Among 11 crystals of three elements, which one reaches a volume per atom of 29.6 Å³ within 0.4 Å³? PBE+D3(BJ) calculations in GPAW test one candidate at a time. The mean atomic mass of each candidate is already known:

```
candidate,structure,mean atomic mass (u)
Bi8Se3S,P3m1,161.7
CuBiO2,P4mm,76.1
VPt3Se8,P-3m1,105.7
As4Se3S3,Cm,63.3
Zr3SnS8,P-3m1,54.1
WTeSe,P3m1,130.1
NbPt2Se6,C2/m,106.3
CaHBr,P4/nmm,40.3
MoTeSe,Cm,100.8
In2SbP,P3m1,95.6
NbGaS4,P2/m,48.5
```

Earlier results for crystals of three elements show that those with a higher mean atomic mass mostly have a larger volume per atom. This guides the choice among the candidates.

Starting with Zr3SnS8, the result is 22.0 Å³. Too low, so the search moves to a higher mean atomic mass. The choice is VPt3Se8, with 105.7 u, which gives 20.0 Å³. For VPt3Se8, the result moved the wrong way. The mean atomic mass is therefore not the only guide. Since the value lies below the target, Bi8Se3S is chosen next for its higher mean atomic mass of 161.7 u. It yields 29.7 Å³. This is the crystal that was looked for, and the search stops here.